For 13 crystals that contain ruthenium, HSE06 calculations in the unnamed plane-wave code determine the density of states near the Fermi level one crystal at a time until one matches 0.305 states/eV per atom within 0.030 states/eV per atom.

Each candidate comes with a known mean atomic mass, listed below.

| candidate | mean atomic mass (u) |
|---|---|
| Al5Ru (Pmmm) | 39.33 |
| Ta2NbRuN4 (Pmm2) | 76.49 |
| Pt3Ru (P4/mmm) | 171.58 |
| Al3Ru2 (P-3m1) | 56.62 |
| PtRu3 (Cu3Au type) | 124.57 |
| RuSe2 (rutile) | 86.34 |
| Ru8W (I4/mmm) | 110.27 |
| Al2Ru (Cmcm) | 51.68 |
| RuMoGe (P-6m2) | 89.88 |
| Al3Co2Ru (P4/mmm) | 49.98 |
| NbRu3 (P6_3/mmc) | 99.03 |
| Ru4SiGe (P4/mmm) | 84.17 |
| Ta2RuCN2 (Pm) | 83.83 |

The search draws on a trend from earlier results: crystals that contain ruthenium with a higher mean atomic mass mostly have a higher density of states near the Fermi level.

1. Pt3Ru comes first and gives a density of states near the Fermi level of 0.791 states/eV per atom.
2. Since the value is too high, we move to a lower mean atomic mass and calculate Ru8W (110.27 u), which yields 0.865 states/eV per atom.
3. Contrary to the rule of thumb, Ru8W moves the result away from the target, so the mean atomic mass does not tell the whole story. Since the value is too high, we move to a lower mean atomic mass and calculate Al5Ru (39.33 u), which yields 0.306 states/eV per atom.

This crystal meets the target, and the search ends.